Among 11 crystals of space group P4/mmm, I looked for one with a Debye temperature of 338 K within 10 K, calculating the Debye temperature with PW91 in SIESTA for one candidate at a time. Table 1 lists the mean nearest-neighbour distance of each candidate, taken from earlier calculations.

| candidate | mean nearest-neighbour distance (Å) |
|---|---|
| InH2F | 1.97 |
| ScH2F | 1.96 |
| Ta2Cu | 2.60 |
| LuAlIn2 | 3.16 |
| LuIn2Ge | 3.07 |
| LaZnPt2 | 2.84 |
| Sr2NbSnO6 | 2.21 |
| FeCu | 2.52 |
| LuIn2Si | 3.03 |
| GaH2F | 1.80 |
| LuGaIn2 | 3.15 |

Among crystals of space group P4/mmm, a larger mean nearest-neighbour distance has in earlier calculations mostly gone together with a lower Debye temperature, and I relied on this to choose the next candidate. The search opened with Ta2Cu, which yielded 253 K. This is too low, so I turned to a crystal with a smaller mean nearest-neighbour distance: Sr2NbSnO6, whose mean nearest-neighbour distance is 2.21 Å. It gave 491 K. A linear estimate from the last two results places the target near a mean nearest-neighbour distance of 2.46 Å. The nearest remaining candidate is FeCu, with 2.52 Å, which gave 370 K. The search did not yield a crystal with the target value of 338 K. From the trend in my results and the rule I followed, the mean nearest-neighbour distance of such a crystal should lie between 2.52 Å and 2.60 Å, but no candidate that I have not yet computed falls there. The closest was FeCu, with 370 K.